Which of 12 crystals of two elements has a basal-plane phonon-limited resistivity at 300 K of 44.19 μΩ cm, to within 2.00 μΩ cm? To answer this, the basal-plane phonon-limited resistivity at 300 K is calculated for individual candidates in turn, using PBEsol in the unnamed plane-wave code.

The candidates and their Drude plasma energy, as obtained in earlier calculations, are listed in the table below.

```
candidate         Drude plasma energy (eV)
WP (NiAs type)                       6.083
Ta2Si (I4/mcm)                       3.371
In3Ni2 (P-3m1)                       5.160
NbMo2 (P4/mmm)                       7.734
TiW2 (CdI2 type)                     6.076
IrO2 (rutile)                        3.940
TaSb2 (I4/mcm)                       4.346
NbS (WC type)                        6.254
WP (WC type)                         6.031
CuO (P4_2/mmc)                       3.716
TaB2 (I4_1/amd)                      8.795
RhIr (R-3m)                          9.842
```

Previous results for crystals of two elements suggest that a higher Drude plasma energy is mostly accompanied by a lower basal-plane phonon-limited resistivity at 300 K. The next candidate is chosen on this basis.

A first calculation, for NbMo2, gives 4.42 μΩ cm. To raise the result, the next crystal has a lower Drude plasma energy: Ta2Si, at 3.371 eV. Its calculation gives 45.37 μΩ cm. This is the crystal in question, and no further candidates are examined.